TiPdGe (half-Heusler): vary pressure until the mean nearest-neighbour distance is 2.477 Å (tolerance 0.004 Å). Calculated with LDA using GPAW 26.7.0. Runs are available only at 0, 5, 10 and 20 GPa.

At 0 GPa: 2.525 Å.

Value so far is too high. Since pressure usually brings the atoms closer together, the next setting is 10 GPa, which gives 2.480 Å. That meets the tolerance. No further runs needed.